### Films with (110) faces screened for electron affinity

Target: an electron affinity of 1.2 eV, within 0.1 eV. Candidates: 13 films with (110) faces. Method: PBEsol in GPAW, one candidate per run.

Values of band gap for each candidate, from earlier calculations, are listed below.

| candidate | crystal structure | film | band gap (eV) |
|---|---|---|---|
| SrTe(110) | rock salt | 7.0 Å | 0.98 |
| ZnSe2(110) | Pa-3 | 8.8 Å | 0.88 |
| CsLi2Cl3(110) | Cmcm | 14.6 Å | 5.35 |
| RbCl(110) | CsCl type | 11.0 Å | 4.32 |
| BaTe(110) | rock salt | 12.3 Å | 1.13 |
| Ta2O5(110) | Cmmm | 7.4 Å | 2.70 |
| In2TeS(110) | Pmn2_1 | 7.8 Å | 0.76 |
| Ge2Sb2Te5(110) | P-1 | 10.1 Å | 0.24 |
| Cd3Te2S(110) | – | 14 Å, S at the surface | 0.83 |
| Li3Sb(110) | Fm-3m | 4.6 Å | 0.53 |
| GeS2(110) | I-42d | 9.8 Å | 1.96 |
| PbSnS2(110) | P4/mmm | 11.8 Å | 0.95 |
| CdSnAs2(110) | I-42d | 6.5 Å | 0.25 |

Among films with (110) faces, a larger band gap has mostly been found together with a smaller electron affinity in earlier results. This trend is used to select candidates.

For Ge2Sb2Te5(110), the first candidate, the calculated electron affinity is 4.5 eV. Too high. Moving to a larger band gap, the next run is RbCl(110) (band gap 4.32 eV), with a result of 1.2 eV. RbCl(110) meets the target with 1.2 eV, after two runs.